Here, PBE+D3(BJ) calculations in GPAW locate the pressure that gives NbMoSe4 (P-6m2) a density of 7.114 g/cm³ to within 0.040 g/cm³. Runs are possible at 0, 2, 4, 6 and 8 GPa only.

The initial setting is 0 GPa, and the result is 6.870 g/cm³. The value so far is too low. Since pressure raises the density, the search moves to 4 GPa, which gives 7.324 g/cm³. A straight line through the last two runs reaches the target at about 2.1 GPa. The nearest available setting is 2 GPa, and it gives 7.125 g/cm³. This meets the target of 7.114 g/cm³ within the tolerance, so no further run follows.